Here we're looking for the pressure that gives ScTaPb2O6 (P4/mmm) a volume per atom of 13.27 Å³, within 0.06 Å³. The calculations are done with PET-MAD-S 1.6 in UPET. Keep in mind that the choices are 0, 4, 8 and 16 GPa. We can't do a run at any other setting.

At 4 GPa, the result is 13.11 Å³.

We know that pressure lowers the volume per atom. With the current value too low, the sensible next step is 0 GPa, and that gives 13.41 Å³. No available setting hits the target. The results for 0 GPa and 4 GPa, which are next to each other, lie on either side of 13.27 Å³, but both fall outside the tolerance. The closest is 0 GPa, with 13.41 Å³. Linear interpolation between them gives about 1.9 GPa.